At which biaxial strain in the (110) plane does the density of HgTe (zinc blende) come to 7.589 g/cm³, within 0.006 g/cm³? To answer this, r2SCAN calculations are run in the unnamed code at several settings. No run can be made at settings other than 0, +0.5, +1 and +1.5 %.

At +1.5 %, the first calculation gives 7.549 g/cm³. The next setting follows from the fact that stretching a crystal usually lowers its density. Since the value so far is too low, the run is made at +1 %, and the result is 7.591 g/cm³. The search is complete after two runs, because this value is within the tolerance. An interpolation between the runs puts the point of exactly 7.589 g/cm³ at about +1.024 %.